## Finding the biaxial strain in the (0001) plane that gives AlGaO3 (R3) a chosen density

For AlGaO3 (R3), we look for the biaxial strain in the (0001) plane at which the density equals 4.833 g/cm³ within 0.008 g/cm³. Each run uses PET-OMat-S in UPET 0.3.1. The calculations cover only the settings 0, +0.75, +1.5 and +2.25 %.

The search opens with a run at 0 %. It yields 4.887 g/cm³.

The value so far is too high. Since stretching a crystal usually lowers its density, the next run moves to +0.75 %, which gives 4.833 g/cm³. This lies within the tolerance, and the search ends after two runs.